The volume per atom of MgZnCu (Imma) as a function of strain along [100] under uniaxial stress

We searched for the strain along [100] under uniaxial stress that brings the volume per atom of MgZnCu (Imma) to 14.99 Å³ within 0.01 Å³, calculating each setting with PBEsol in VASP. The available runs are restricted to 0, +1, +2 and +3 %, and intermediate settings were not computed.

A first calculation at +2 % yields 14.91 Å³. It is known that stretching a crystal usually gives it more volume. As the value so far is too low, the search turned to +3 %, where the result was 15.00 Å³. With this the target of 14.99 Å³ is met within the tolerance, and the search is complete.